Screening crystals that contain platinum for a given degree of spin polarisation near the Fermi level

The task is to find a degree of spin polarisation near the Fermi level of 38 %, within 2 %, among 12 crystals that contain platinum. Candidates are calculated one at a time using WC in Quantum ESPRESSO. Structures used here come from earlier relaxations with PBEsol.

The known mean atomic mass of all candidates is listed in the following table.

```
candidate  structure  mean atomic mass (u)
Ni3Pt           Cmmm                  92.8
CoCuPtRu        P4mm                 104.7
Ni3Pt           R-3m                  92.8
Fe2PdPt         Cmmm                 103.3
FePt          P4/mmm                 125.5
Fe6NiPt       P4/mmm                  73.6
FeCoPt2         Pmmm                 126.2
NiPt          P4/mmm                 126.9
Co2PdPt         C2/m                 104.8
CoPtIrRu        P4mm                 136.8
Fe5Co4Pt      P4/mmm                  71.0
Ni2PdPt         C2/m                 104.7
```

For crystals that contain platinum, earlier results link a higher mean atomic mass to a lower degree of spin polarisation near the Fermi level in most cases. Candidates are picked with this in mind.

First, FeCoPt2: the result is 4 %.

To raise the value, the next candidate has a lower mean atomic mass. This is Ni3Pt (Cmmm) at 92.8 u, giving 67 %.

A straight line through the last two results puts the target at a mean atomic mass of about 108.2 u. Of the remaining candidates, Co2PdPt comes nearest (104.8 u), and it gives 69 %.

With Co2PdPt, the result moved away from the target despite its mean atomic mass. The mean atomic mass is therefore not all that counts, and we continue. To bring the value down, the next candidate has a higher mean atomic mass. This is FePt at 125.5 u, giving 37 %.

That meets the target of 38 % within the tolerance. The search ends here, after four runs.